For ZnI2O6 (P2_1), we look for the biaxial strain in the (001) plane at which the strain normal to the plane comes to 0.529 %, within 0.100 %. Each run is a calculation with r2SCAN in VASP. Calculations are available only at the following settings: -1.5, -0.75, +0.75 and +1.5 %.

At −1.5 %, the first calculation gives 1.137 %. The value so far is too high. Since a crystal that is stretched in a plane usually gets thinner across it, the next setting should lie on the side this indicates, so we try +0.75 %. It gives −0.547 %.

If we draw a straight line through the last two results, it meets the target near −0.69 %. We run at −0.75 %, the closest setting available, and obtain 0.537 %. The search therefore ends after three runs, since the result is within the tolerance.